Control of the maximum atomic spin moment of MnTe (NiAs type) by pressure

The question was at which pressure the maximum atomic spin moment of MnTe (NiAs type) comes to 3.61 μB, within 0.04 μB. We answered it with PBEsol calculations in Quantum ESPRESSO 7.5. The calculations are limited to 0, 2, 4 and 6 GPa.

The starting point was 0 GPa, which gave 3.81 μB. The search began at an extreme setting. That run gave a value above the target. All remaining candidates therefore lie on one side. The next run, at 2 GPa, gives 3.61 μB. This meets the tolerance. In total, the search required two runs.